# Tuning the volume per atom of GaInS3 (Cmc2_1) by strain along [100] under uniaxial stress

To establish the strain along [100] under uniaxial stress at which the volume per atom of GaInS3 (Cmc2_1) equaled 22.42 Å³ to within 0.01 Å³, a series of r2SCAN+D3(BJ)-ATM calculations was run in the unnamed plane-wave code. Only the settings -3, -2, -1 and 0 % were available for the calculations.

At −1 %, the initial run resulted in 22.34 Å³. It is known that stretching a crystal usually gives it more volume. As the current value was too low, 0 % was tried next and yielded 22.42 Å³. This met the target of 22.42 Å³ within the tolerance, completing the search after two runs.